**A screen of crystals of four elements by mean nearest-neighbour distance**

Here the question is which of 12 crystals of four elements gives a mean nearest-neighbour distance of 2.221 Å. A deviation of 0.030 Å is allowed. The mean nearest-neighbour distance is calculated candidate by candidate, using PBE in VASP 6.6.1. The table lists the mean atomic mass of each candidate. These values are already known.

```
candidate     structure  mean atomic mass (u)
ZrTi2NbO8           P-1                  34.0
Co2Ni2Si3Ge          Pm                  49.0
Mn2In8NiCu         P422                  95.9
ZrHfCr2N4          P2/m                  53.7
Sc2AsPO8          I-4m2                  27.0
TiAg2MoO6        P4/mmm                  45.6
MgZn2CdS4          P3m1                  49.5
Sc2Hf2InN5         R-3m                  63.2
AlGaIn2As4          R3m                  78.3
In3Au7Sn2Bi3       P3m1                 172.5
Ti5Nb2C3N4          R3m                  36.9
TiGe2SnO6          Pmm2                  40.8
```

Earlier results cover crystals of four elements. In them, the mean nearest-neighbour distance is mostly larger where the mean atomic mass is higher. This helps decide which candidate to try.

The search begins with Mn2In8NiCu. The mean nearest-neighbour distance is 2.779 Å.

Too high. The next candidate needs a lower mean atomic mass. That is Sc2AsPO8, at 27.0 u. Its result is 1.726 Å.

A straight line through the last two results puts the target at a mean atomic mass of about 59.4 u. Among the crystals left, Sc2Hf2InN5 comes nearest, at 63.2 u. It gives 2.270 Å.

The last two results define a straight line. That line meets the target at a mean atomic mass near 59.9 u. So ZrHfCr2N4 is next, at 53.7 u. It yields 2.149 Å.

In all, four runs were made. None of them gave the wanted crystal. By the rule that guided the search, its mean atomic mass should be between 53.7 u and 63.2 u. No untried candidate has a mean atomic mass in that range. The closest value, 2.270 Å, was found for Sc2Hf2InN5.